## Matching a target lattice parameter a within crystals of space group R-3m that contain selenium

The question here is which of 10 crystals of space group R-3m that contain selenium has a lattice parameter a of 3.79 Å, within 0.02 Å. We calculate the lattice parameter a for one candidate at a time with SCAN in VASP. Here are the candidates with their known mean atomic mass:

```
candidate   mean atomic mass (u)
Sc2SeS                     50.24
Sc2PSe                     49.96
RbBiSe2                   113.10
Pb8TeSeS6                 128.53
Sc2TeSe                    74.12
Ge2Sn2Se3S                 81.46
Ge2TeSe                    87.96
SnPbSe2                   120.96
Sn2TeSe                   111.00
Sc2GeSe                    60.38
```

The choice is guided by a trend seen in earlier results for crystals of space group R-3m that contain selenium: the ones with a higher mean atomic mass mostly have a larger lattice parameter a.

1. The first candidate is Pb8TeSeS6, and its lattice parameter a comes out as 4.27 Å.
2. That is too high. The next candidate, Sc2TeSe, has a lower mean atomic mass (74.12 u) and gives 4.00 Å.
3. That is too high, so we pick a crystal with a lower mean atomic mass next: Sc2PSe, whose mean atomic mass is 49.96 u. It gives 3.78 Å.

So this crystal matches within the tolerance, and the search stops here.